Finding the biaxial strain in the (001) plane that gives GaInSbAs (Pmm2) the strain normal to the plane we want

This example shows how to search for the biaxial strain in the (001) plane that brings the strain normal to the plane of GaInSbAs (Pmm2) to 2.891 %, within 0.300 %. Each run is a PET-MAD-S 1.6 calculation in UPET 0.3.1. Runs are possible at -3, -1.5, +1.5 and +3 %, and at no other settings in between or beyond these.

At +3 %, the first run comes out at −2.971 %. At the moment the value is too low. It helps to recall that a crystal that is stretched in a plane usually gets thinner across it. Following this, we choose −1.5 %, and the result is 1.466 %.

If we draw a straight line through the last two results, it meets the target at roughly −2.9 %. We therefore run at −3 %, the closest available setting, and get 2.972 %. The result is close enough to the target value of 2.891 %, so no further runs are needed.

The runs discussed above are collected in the table below, in the order in which they were carried out.

```
strain (%)  normal strain (%)
3                      −2.971
−1.5                    1.466
−3                      2.972
```